The aim is to find, among 14 crystals of three elements, one with a maximum zone-centre phonon frequency without LO shift of 265.6 cm⁻¹ (tolerance 10.0 cm⁻¹). Candidates are calculated one by one using PBE in GPAW 26.7.0.

Earlier calculations give the following values of mean nearest-neighbour distance for the candidates:

```
candidate,structure,mean nearest-neighbour distance (Å)
Cd2TeSe,R3m,2.723
LuTaS2,P-6m2,2.544
Sb2AsP,P-4m2,2.708
Pb2TeSe,P3m1,3.020
ZnAl2Se4,I-4,2.436
NbFeSb,half-Heusler,2.578
Al2CoRu,Heusler,2.545
Mg2CuGe,F-43m,2.841
RuMoSi,half-Heusler,2.513
GaAlSb2,P3m1,2.687
Cd2AsCl,P3m1,2.641
RuAsP,Pmn2_1,2.362
GeSnO4,P-4m2,1.936
NaAgCl2,P4/mmm,2.812
```

The choice was guided by earlier results for crystals of three elements: where the mean nearest-neighbour distance is larger, the maximum zone-centre phonon frequency without LO shift is mostly lower.

1. The search begins with RuAsP, whose maximum zone-centre phonon frequency without LO shift comes out at 437.6 cm⁻¹.
2. Too high. Moving to a larger mean nearest-neighbour distance, the search takes Cd2AsCl, at 2.641 Å, which returns 195.3 cm⁻¹.
3. Taking the last two results as points on a straight line places the target at a mean nearest-neighbour distance near 2.560 Å. With 2.545 Å, Al2CoRu is the nearest remaining candidate. It gives 343.5 cm⁻¹.
4. On a linear estimate the target corresponds to a mean nearest-neighbour distance of about 2.595 Å. Among those left, NbFeSb lies closest with 2.578 Å. Its result is 261.9 cm⁻¹.

This crystal meets the target within the tolerance, and the search finished after four runs.